We sought the share of C replaced by Ge at which the volume per atom of SiC (zinc blende) reaches 11.9 Å³, within 0.4 Å³, using MACE-MPA-0 calculations in MACE. Within this study, runs can be made at 0, 25, 75 and 100 % and at no other setting.

The first run, at 100 %, gives 21.7 Å³. 75 % was tried next, because the first run, made at the end of the range of settings, gave a value that was too high and left candidates on one side only. It gave 18.4 Å³. Linear estimation from the last two results places the target near 26 %, so we ran 25 %, which yields 12.8 Å³. Continuing beyond the previous setting to 0 % gives 10.6 Å³. No setting reached the target of 11.9 Å³. The neighbouring settings 0 % and 25 % bracket it, but neither result lies within the tolerance. The closest is 25 %, with 12.8 Å³, and linear interpolation between the two results places the target at about 15 %.

All calculations from this search appear in the following table, in the order in which they were run.

| share replaced (%) | volume per atom (Å³) |
|---|---|
| 100 | 21.7 |
| 75 | 18.4 |
| 25 | 12.8 |
| 0 | 10.6 |